# Finding the share of Ti replaced by Hf that gives Ti3VO8 (C2/m) a chosen formation energy

The question is this. At what share of Ti replaced by Hf does the formation energy of Ti3VO8 (C2/m) reach -3.04 eV/atom, within 0.02 eV/atom? We answer it with PBEsol calculations in Quantum ESPRESSO. Bear in mind that the runs are limited to 0, 33.3, 66.7 and 100 %.

A first calculation at 100 % gives -3.24 eV/atom. Starting at an extreme setting gave a value that was too low. Only one direction is now open. The next run uses 33.3 % and returns -3.03 eV/atom.

That is close enough to -3.04 eV/atom. The search stops after two runs. For a more precise answer, interpolate between the runs. Exactly -3.04 eV/atom corresponds to about 36.5 %.